Using UPET with PET-OMat-S, defect formation energy is calculated candidate by candidate to find which of 11 aluminium vacancies reaches 2.5 eV within 0.3 eV.

Earlier calculations give the outward shift of the neighbours of each candidate, as listed below.

```
candidate   crystal structure                                                defect  mean outward shift of neighbours (Å)
Al3GaP4                  Amm2            Al vacancy (site 2 of 2), cell of 31 atoms                                −0.045
Al2GaN3                  P3m1            Al vacancy (site 2 of 4), cell of 47 atoms                                 0.206
Al2CuO4                  Imma            Al vacancy (4-fold site), cell of 27 atoms                                 0.232
KAlSiO4                  P6_3                          Al vacancy, cell of 41 atoms                                 0.287
TiAl2                    Cmcm  Al vacancy (next to 6 Al and 6 Ti), cell of 35 atoms                                −0.009
SrAl4                  I4/mmm            Al vacancy (4-fold site), cell of 44 atoms                                −0.098
YAlO3                     R32                          Al vacancy, cell of 39 atoms                                 0.279
ScAl3Ga2N6                 Cm            Al vacancy (site 1 of 3), cell of 35 atoms                                 0.224
Al2Ga3P5                  R3m            Al vacancy (site 2 of 2), cell of 29 atoms                                −0.092
AlGa2P3                  P3m1            Al vacancy (site 2 of 2), cell of 35 atoms                                −0.091
AlWBi                    I4mm                          Al vacancy, cell of 26 atoms                                 0.001
```

Guided by earlier results for aluminium vacancies, in which a larger outward shift of the neighbours mostly accompanies a higher defect formation energy, the search picks candidates accordingly. First in line is the Al vacancy in Al3GaP4, with a defect formation energy of 5.1 eV. Since the value is too high, the Al vacancy in SrAl4 is tried next, having a smaller outward shift of the neighbours of −0.098 Å. It yields 1.0 eV. A straight line through the last two results puts the target at an outward shift of the neighbours of about −0.079 Å. Closest among those left is the Al vacancy in AlGa2P3 (−0.091 Å), which gives 4.8 eV. Next is the Al vacancy in Al2Ga3P5, whose outward shift of the neighbours of −0.092 Å is smaller. Its result is 4.8 eV. The search concluded without a match. Based on the results obtained and the rule guiding the selection, the desired crystal should have an outward shift of the neighbours between −0.098 Å and −0.092 Å, yet none of the remaining untried candidates falls within this range. The closest computed value, 1.0 eV, was found for the Al vacancy in SrAl4.